My question here is simple: what strain along [001] under uniaxial stress brings the transverse strain of TiNb2N3 (Immm) to -0.71 %, give or take 0.07 %? To find out, I ran MACE-MPA-0 calculations in MACE. Only the following settings could be computed: -2, -1, +1 and +2 %.

I began with +1 %, which gives -0.36 %. So far the value was too high. It is well established that a crystal that is stretched in one direction usually shrinks across it, so the next setting to try was +2 %, and it gave -0.69 %. That result lies within the tolerance, so two runs were all it took.